Using r2SCAN in VASP 6.6.1, the Young's modulus is calculated for candidates from a set of 11 crystals with the cubic perovskite structure, one after another, until one reaches 102.9 GPa within 10.0 GPa.

The table below lists the mean nearest-neighbour distance of each candidate, taken from earlier calculations.

```
candidate  mean nearest-neighbour distance (Å)
MnTlF3                                  2.2926
SrMoO3                                  2.1533
CsGaCl3                                 2.7856
CsCaF3                                  2.4480
RbPbBr3                                 3.2032
LaAlO3                                  2.0480
AlInO3                                  1.9851
GdGaO3                                  2.0672
CsSnBr3                                 3.1505
KFeF3                                   2.2137
CaSnO3                                  2.1763
```

In earlier results for crystals with the cubic perovskite structure, those with a larger mean nearest-neighbour distance mostly had a lower Young's modulus. The search relies on this trend when choosing candidates.

The first candidate is GdGaO3, whose Young's modulus comes out as 295.4 GPa.

Because the last result is too high, the search moves to a crystal with a larger mean nearest-neighbour distance, namely CsGaCl3 (2.7856 Å). The result is 42.2 GPa.

The result lies below the target, so the search turns to CsCaF3, whose mean nearest-neighbour distance of 2.4480 Å is smaller. Its calculated value is 79.1 GPa.

A straight line fitted to the previous two results reaches the target at a mean nearest-neighbour distance of about 2.2303 Å. Of those not yet calculated, KFeF3 (2.2137 Å) comes nearest and yields 98.2 GPa.

Since this result is within the tolerance of the target value, the search among the candidates is complete.